## Locating the biaxial strain in the (100) plane at which HfO2 (Pbca) attains a given mean nearest-neighbour distance

For HfO2 (Pbca), the question is which biaxial strain in the (100) plane brings the mean nearest-neighbour distance to 2.072 Å, within 0.001 Å. This is answered by calculations with PBEsol in VASP 6.6.1. Runs are limited to -0.8, 0, +0.8 and +1.6 %, and no intermediate settings are available.

The first run, at +1.6 %, gives 2.094 Å.

So far the value is too high. It is known that stretching a crystal usually moves its atoms apart. The search therefore moves to 0 %, which gives 2.082 Å.

From the last two runs, a linear estimate puts the target at roughly -1.33 %. The run at -0.8 %, the nearest available setting, gives 2.072 Å.

With this, the target of 2.072 Å is met within the tolerance, and the search stops here.